# Tuning the mean nearest-neighbour distance of Cu2HgI4 (I-42m) through the strain along [110] under uniaxial stress

The question was at which strain along [110] under uniaxial stress the mean nearest-neighbour distance of Cu2HgI4 (I-42m) reached 2.6646 Å, within 0.0007 Å. We answered it with PBE calculations in VASP. The answer had to come from runs at -2.4, -1.2, 0, +1.2 and +2.4 %. Those were the only settings allowed.

We started at +2.4 %. The result was 2.6777 Å. The current value was too high. The next step followed from the fact that stretching a crystal usually moves its atoms apart. We chose 0 %. It gave 2.6721 Å. A straight line through the last two runs reached the target at about −3.2 %. The nearest available setting was −2.4 %. It gave 2.6642 Å. That fell within the tolerance. No further run was needed.